This search covers 13 crystals of space group P3m1. It seeks a mean nearest-neighbour distance of 1.9943 Å (tolerance 0.0300 Å) and calculates it with MACE-MPA-0 in MACE for one candidate at a time.

Known mean atomic masses of the candidates:

```
candidate  mean atomic mass (u)
ZnCd2SeS2                  72.2
Cd4SeS3                    78.1
ZnCoO2                     39.1
TiMo3C3N                   48.2
ZrMoN                      67.1
SiSn3C2                    68.0
NbSiC2                     36.3
Al2InBN4                   29.5
SiSn2                      88.5
V2Si3C5                    24.6
AlIn5Ni3                   86.4
Al2SbP                     51.7
YAuTeO                    107.4
```

The choice is guided by earlier results for crystals of space group P3m1: where the mean atomic mass is higher, the mean nearest-neighbour distance is mostly larger as well.

1. First: Cd4SeS3, with a mean nearest-neighbour distance of 2.5905 Å.
2. Too high, so next is V2Si3C5, with its lower mean atomic mass (24.6 u). It comes out at 1.9116 Å.
3. Joining the last two results by a straight line points to a mean atomic mass of about 31.1 u. Among the rest, Al2InBN4, at 29.5 u, is closest. Its result is 1.8098 Å.
4. The result for Al2InBN4 moved away from the target, against the rule of thumb. Mean atomic mass is not all that counts. The search goes on. To bring the value up, Al2SbP follows, whose mean atomic mass of 51.7 u is higher. Result: 2.4595 Å.
5. A straight line through the last two results puts the target at a mean atomic mass of about 35.8 u. Of those left, NbSiC2 comes nearest (36.3 u) and gives 1.9787 Å.

With this result the search is complete: this crystal meets 1.9943 Å.